This entry records the search for the biaxial strain in the (001) plane at which the longitudinal speed of sound of Sn (diamond) reaches 3.60 km/s, within 0.01 km/s. Each run is a PBEsol calculation performed in Quantum ESPRESSO. Calculations are available only at the following settings: -3, -2, -1 and 0 %.

At 0 %, the initial calculation yields 3.56 km/s.

At the extreme setting used first, the value was too low. This leaves only the settings on one side to be tried. The run at -1 % gives 3.60 km/s. With this result inside the tolerance, the search is complete after two runs.